Among 16 crystals that contain zinc, the one with a band gap of 1.287 eV, within 0.100 eV, is sought. The band gap is calculated for one candidate at a time with r2SCAN+D3(BJ) in GPAW 26.7.0. All calculations were performed on structures previously relaxed with r2SCAN.

The following table gives the known mean atomic mass of each candidate.

| candidate | structure | mean atomic mass (u) |
|---|---|---|
| K4ZnAsP | R3m | 46.81 |
| Zn2Al3InO8 | R-3m | 32.47 |
| Zn3SeS2 | P6_3mc | 56.54 |
| Zn2Si2GeO8 | C2/m | 29.81 |
| Zn3HgS4 | Pm | 65.62 |
| ZnCdHgSe3 | P3m1 | 102.55 |
| Mg3ZnSe4 | P-43m | 56.77 |
| HgZnTe2 | Cm | 130.29 |
| ZnInBiTe | R3m | 129.19 |
| Zn3Al2N4 | C2/c | 34.01 |
| Zn3P2 | P-3m1 | 51.62 |
| ZnCuS2 | P3m1 | 48.26 |
| SrZn2Ge2 | I4/mmm | 72.73 |
| ZnSe | zinc blende | 72.18 |
| Na6ZnSe4 | P6_3mc | 47.20 |
| ZnCd4HgTe6 | Pm | 123.43 |

Earlier results for crystals that contain zinc show that those with a higher mean atomic mass mostly have a smaller band gap. This was used to guide the choice of candidates. For Zn3Al2N4, the first candidate, the band gap is calculated to be 1.565 eV. With the result above the target, K4ZnAsP is selected next for its higher mean atomic mass of 46.81 u. This yields 1.225 eV. As this value lies within the tolerance of the target, the search among the crystals was concluded with this candidate.